### A target mean nearest-neighbour distance among crystals of space group R-3m

Which of 8 crystals of space group R-3m has a mean nearest-neighbour distance of 2.43 Å, within 0.03 Å? The mean nearest-neighbour distance is calculated with PBEsol in Quantum ESPRESSO 7.5, one candidate at a time.

The mean atomic mass is already known for every candidate:

| candidate | mean atomic mass (u) |
|---|---|
| ZrHfO4 | 55.6 |
| ZnGeTe2 | 98.3 |
| Pb7Se3S4 | 129.7 |
| FeCoC4 | 27.1 |
| KCrS2 | 38.8 |
| HfNbO4 | 55.9 |
| TaMo | 138.4 |
| YOF | 41.3 |

Earlier results for crystals of space group R-3m show that those with a higher mean atomic mass mostly have a larger mean nearest-neighbour distance. This guides the choice of the next candidate.

1. First comes Pb7Se3S4, with a mean nearest-neighbour distance of 2.98 Å.
2. The result is above the target. A crystal with a lower mean atomic mass is next, HfNbO4 at 55.9 u, and it gives 2.15 Å.
3. The result is below the target. A crystal with a higher mean atomic mass is next, ZnGeTe2 at 98.3 u, and it gives 2.86 Å.

The search ends without a match. Based on the results so far and the rule that guided the search, the wanted crystal should have a mean atomic mass between 55.9 u and 98.3 u. None of the untried candidates falls in that range. The closest result was that of HfNbO4, at 2.15 Å.